Which of 9 crystals of space group R3m has an effective hole mass of 0.445 mₑ, within 0.070 mₑ? Candidates are calculated one by one with PBEsol in VASP. Band gap of the candidates, from earlier calculations:

| candidate | band gap (eV) |
|---|---|
| MgSc3ZnAlO8 | 3.77 |
| MgAl3GaCdO8 | 3.12 |
| TiGe2SnO6 | 1.49 |
| LiSbS2 | 0.89 |
| Ca4In4Sb3As | 0.33 |
| Ge4PbTe2Se3 | 0.31 |
| Y2ScAl2N5 | 2.16 |
| MgZn4Se2S3 | 1.62 |
| B4AsP3 | 0.93 |

For crystals of space group R3m, a larger band gap has mostly gone with a larger effective hole mass in earlier results. That trend steers the selection.

Starting with Y2ScAl2N5, the effective hole mass comes out as 2.157 mₑ.

This is too high, so a crystal with a smaller band gap comes next: Ge4PbTe2Se3, whose band gap is 0.31 eV. It gives 0.120 mₑ.

Straight-line estimate for band gap: 0.61 eV. Of the remaining crystals, Ca4In4Sb3As (0.33 eV) comes closest. Result 0.483 mₑ.

This crystal is the one the search was looking for.